Calculations with PBE in VASP 6.6.1 are made one candidate at a time, to find which of 12 cadmium-doped crystals that contain sulfur has a change in volume per atom of 1.69 %, within 0.07 %. The table below lists the distance to the site's neighbours of each candidate, taken from earlier calculations.

```
candidate	crystal structure	defect	mean distance to neighbours (Å)
Zn4Te2SeS	P3m1	Cd-doped, cell of 32 atoms	2.70
Zn6Te5S	Cm	Cd-doped, cell of 36 atoms	2.82
Ta2Ag2Te3S3	Amm2	Cd-doped, cell of 30 atoms	2.67
Zn2Hg2SeS3	P3m1	Cd-doped, cell of 48 atoms	2.62
In2S3	R-3c	Cd-doped, cell of 30 atoms	2.71
Ti3NiCu2S8	R-3m	Cd-doped, cell of 28 atoms	2.46
KAg2SbS4	I-42m	Cd-doped, cell of 32 atoms	2.61
ZnS	R3m	Cd-doped, cell of 36 atoms	2.53
Tl2SnAs2S6	P-3	Cd-doped, cell of 33 atoms	2.57
Zn6SeS5	P3m1	Cd-doped, cell of 36 atoms	2.53
Zn2SeS	P-4m2	Cd-doped, cell of 32 atoms	2.54
AlGaCu2S4	I-4	Cd-doped, cell of 32 atoms	2.51
```

For cadmium-doped crystals that contain sulfur, earlier calculations suggest that the change in volume per atom is mostly smaller when the distance to the site's neighbours is larger. The choice of candidates follows that trend.

The search starts with Cd-doped Zn6Te5S, which gives 1.19 %. Since the value is below the target, Cd-doped In2S3 follows, its distance to the site's neighbours of 2.71 Å being smaller. It returns 0.27 %. Against expectation, Cd-doped In2S3 lands further from the target. Clearly distance to the site's neighbours alone does not decide the outcome, and the search continues. To bring the value up, a crystal with a smaller distance to the site's neighbours is chosen: Cd-doped Zn2SeS, at 2.54 Å. It gives 1.65 %. The search stops at Cd-doped Zn2SeS, whose value of 1.65 % meets the target.